Sought is a crystal among 13 crystals that contain phosphorus whose Young's modulus lies within 3.00 GPa of 39.69 GPa. Calculations use PET-OMAD-S in UPET 0.3.1, one candidate after another. Earlier calculations give the following values of volume per atom for the candidates.

| candidate | structure | volume per atom (Å³) |
|---|---|---|
| Al2In3P5 | I-4m2 | 23.30 |
| Al2GaP3 | I-4m2 | 20.35 |
| WBiP | Pmn2_1 | 20.47 |
| AlIn3Sb2PN | Pmm2 | 24.56 |
| Al2Ga2Sb3P | P3m1 | 26.43 |
| In5SbAs2P2 | R3m | 28.24 |
| K4CdP2 | R-3m | 35.02 |
| InAgPBr | P2/m | 21.69 |
| In3SbPN | P3m1 | 24.42 |
| Y4PS3 | Pm-3m | 20.73 |
| SrAgP | P6_3/mmc | 22.51 |
| AlGaIn4P6 | Cm | 23.59 |
| Sn3P4 | P6_3/m | 28.56 |

To choose the next candidate, use the trend seen earlier for crystals that contain phosphorus: those with a larger volume per atom mostly have a lower Young's modulus.

For AlGaIn4P6, the first candidate, the calculation gives 87.66 GPa. To bring the value down, Sn3P4 is taken next, since its volume per atom is larger (28.56 Å³). The result is 38.72 GPa. That matches the target of 39.69 GPa, and the search stops after two runs.